### Adjustment of biaxial strain in the (100) plane to obtain a prescribed band gap for BaClF (P4/nmm)

The target is a band gap of 9.261 eV for BaClF (P4/nmm), with an accepted deviation of 0.005 eV. The required biaxial strain in the (100) plane is found from a series of GLLB-SC calculations in GPAW 26.7.0. These calculations were performed on structures that had already been relaxed at the PBEsol level. The available settings are limited to -1.5, -1, -0.5 and 0 %, and no runs are possible at other values.

The search is started at 0 %, where 9.356 eV is found. The first run was made at the extreme setting of the range, and the value obtained there was too high. Only settings on one side remain, so -0.5 % is run next. It gives 9.297 eV. From a linear estimate based on the last two results, the target is expected near -0.81 %. The closest setting that can be used is -1 %, where 9.278 eV is obtained. A linear estimate places the target at about -1.45 %. Since -1.5 % is the nearest setting available, the next run is made there, with a result of 9.259 eV. This result is accepted as within the tolerance, and the search is concluded.

For reference, all runs are tabulated below in order of execution.

| strain (%) | band gap (eV) |
|---|---|
| 0 | 9.356 |
| -0.5 | 9.297 |
| -1 | 9.278 |
| -1.5 | 9.259 |